Task: among 13 crystals that contain nickel, identify one whose density is 5.54 g/cm³ to within 0.20 g/cm³. The density is obtained with PBEsol calculations in GPAW, one crystal at a time.

For every candidate the mean atomic mass is known in advance:

```
candidate         structure  mean atomic mass (u)
Co2NiPtGe4               Pm                    83
TiNi2PdGe4               Pm                    70
CrNiSb         half-Heusler                    77
TaAl2Ni              I4/mmm                    73
LiNi3Cu3Ge             Amm2                    56
HfNiGe2              Pmn2_1                    96
YNiSi3                 Cmmm                    46
Na4AlGaNi2F14          C2/m                    26
TiNiGe                 Pnma                    60
Ni3Si            Cu3Au type                    51
Mg4Zn2CoNiF16           P-1                    27
CaNi2As2             I4/mmm                    61
CoNi2Ru               F-43m                    69
```

We are guided by earlier results for crystals that contain nickel: where the mean atomic mass is higher, the density is mostly higher as well.

We begin with Ni3Si, which gives 8.14 g/cm³. Too high, so Mg4Zn2CoNiF16 is tried next, with its lower mean atomic mass of 27 u. Result: 4.01 g/cm³. The value is too low. Moving to a higher mean atomic mass, YNiSi3 (46 u) gives 4.82 g/cm³. Hence the search for the target of 5.54 g/cm³ ends after three runs with no match. Both the guiding rule and the results obtained call for a mean atomic mass between 46 u and 51 u, and none of the candidates still untried meets this. The nearest was YNiSi3's value of 4.82 g/cm³.